## Strain along [001] under uniaxial stress required for a target density in HfSiO4 (Cmmm)

At which strain along [001] under uniaxial stress does the density of HfSiO4 (Cmmm) come to 7.198 g/cm³, to within 0.005 g/cm³? Calculations with PET-OMat-S in UPET 0.3.1 are used to find out. Calculations are available only at the following settings: -1.5, -0.75, 0, +0.75 and +1.5 %.

The search starts at −0.75 %, with a result of 7.263 g/cm³. Given that the present value is too high and that stretching a crystal usually lowers its density, the appropriate next setting is 0 %. It gives 7.240 g/cm³. The linear estimate is +1.37 %. The next run is therefore at +1.5 %, and it gives 7.195 g/cm³. The deviation from the target is within the tolerance, which ends the search.

The following table lists all runs in chronological order.

```json
[
  {"strain (%)": -0.75, "density (g/cm³)": 7.263},
  {"strain (%)": 0, "density (g/cm³)": 7.240},
  {"strain (%)": 1.5, "density (g/cm³)": 7.195}
]
```